Searching for a wanted longitudinal speed of sound across crystals that contain hafnium

The task is to pick, from 12 crystals that contain hafnium, a crystal whose longitudinal speed of sound is 5.0 km/s, give or take 0.1 km/s. Each candidate is calculated in turn with PBEsol, using VASP.

For each candidate, the volume per atom is already known from earlier calculations. The table that follows lists them.

\begin{tabular}{lr}
\hline
candidate & volume per atom (Å³) \\
\hline
Mg2HfB6 (R-3m) & 9.599 \\
HfRh3 (Cu3Au type) & 14.700 \\
HfTi2C3 (I4/mmm) & 10.763 \\
Hf2TiC2N (P3m1) & 11.245 \\
Hf3CN2 (P-3m1) & 11.634 \\
HfTi2B6 (R-3m) & 8.885 \\
HfTiS4 (P2\_1/m) & 18.099 \\
HfGe2SnO8 (Cmmm) & 10.867 \\
HfTaC2 (P-4m2) & 14.592 \\
HfWN2O2 (Pc) & 10.719 \\
HfIr2 (cubic Laves) & 16.341 \\
ScHf3N4 (Pm-3m) & 11.244 \\
\hline
\end{tabular}

When we choose among the candidates, a pattern from earlier results helps. In crystals that contain hafnium, those with a larger volume per atom mostly have a lower longitudinal speed of sound.

The first candidate is Hf3CN2. Its longitudinal speed of sound comes out as 6.2 km/s.

The result is above the target. Moving to a larger volume per atom leads to HfTaC2, whose volume per atom is 14.592 Å³. The calculation gives 5.2 km/s.

A straight line through the last two results puts the target at a volume per atom of about 15.184 Å³. Of the candidates left, HfRh3 comes nearest, with 14.700 Å³, and it gives 5.5 km/s.

Against our expectation, HfRh3 lands further from the target. This reminds us that the volume per atom is not the whole story. We carry on with the search. To bring the value down, a crystal with a larger volume per atom is needed. HfIr2, with a volume per atom of 16.341 Å³, gives 5.0 km/s.

That is within the tolerance, which means we have found the crystal we wanted.